## Matching a target refractive index at 589 nm with excitons within crystals that contain vanadium

Candidates from 9 crystals that contain vanadium are calculated one by one with HSE06+BSE in VASP until one has a refractive index at 589 nm with excitons of 2.215 within 0.010. The structures had been relaxed with r2SCAN before these calculations.

From earlier calculations, the candidates have the following energies of the first bright exciton.

```json
[
  {"candidate": "YVO4", "structure": "I4_1/amd", "first bright exciton (eV)": 3.68},
  {"candidate": "ScVO4", "structure": "I4_1/a", "first bright exciton (eV)": 3.47},
  {"candidate": "VInO4", "structure": "Cmcm", "first bright exciton (eV)": 3.71},
  {"candidate": "VAlO4", "structure": "Cmcm", "first bright exciton (eV)": 3.41},
  {"candidate": "BiVO4", "structure": "I4_1/amd", "first bright exciton (eV)": 3.28},
  {"candidate": "VGa3O7", "structure": "R3m", "first bright exciton (eV)": 3.77},
  {"candidate": "YScV2O8", "structure": "I-4", "first bright exciton (eV)": 3.47},
  {"candidate": "YVO4", "structure": "I4_1/a", "first bright exciton (eV)": 3.52},
  {"candidate": "VGaO4", "structure": "Cmcm", "first bright exciton (eV)": 3.70}
]
```

For crystals that contain vanadium, earlier results indicate that the refractive index at 589 nm with excitons is mostly lower where the energy of the first bright exciton is higher. This guides the choice. The first candidate, VGa3O7, gives 2.051. Being too low, the result calls for a lower energy of the first bright exciton. YVO4 (I4_1/a), with 3.52 eV, gives 2.213. The search therefore ends here, with this crystal as the one sought.